The target is a minimum direct gap of 2.085 eV for GaCuS2 (I-42d), within 0.040 eV. The setting to vary is the thickness of a film with (110) faces. Each run uses PBE in Quantum ESPRESSO. The available settings are 3.8, 5.7, 7.6 and 9.5 Å. No others can be used.

First run: at 9.5 Å, the value is 1.202 eV. An extreme setting was tried first. The value there is too low. Only one direction is left open. Setting 5.7 Å is run next. It yields 1.345 eV. The last step went the right way but not far enough. So the next run is at 3.8 Å, further on. It gives 2.071 eV. This matches the target of 2.085 eV within the tolerance. The search ends after three runs.